**Search over strain along a shortest lattice vector under uniaxial stress for the minimum direct gap of In2SeS (single layer)**

Which strain along a shortest lattice vector under uniaxial stress brings the minimum direct gap of In2SeS (single layer) to 1.995 eV, within 0.020 eV? HSE06@PBE calculations in GPAW 26.7.0 are made at several settings to find out. Before these calculations, all structures had been relaxed with PBE. The available settings are limited to 0, +1.2, +2.4 and +4.8 %.

The search starts at 0 %, which gives 2.349 eV. With the extreme setting, the first result was too high. The search therefore continued on the one remaining side with +2.4 %, which gave 2.180 eV. A linear estimate points to roughly +5.0 %, so the next run is at the nearest setting, +4.8 %. It gives 2.007 eV. The value is close enough to the target, so no further run is needed. The search took three runs.

The complete sequence of runs is given in the following table.

```
strain (%)  minimum direct gap (eV)
0                             2.349
2.4                           2.180
4.8                           2.007
```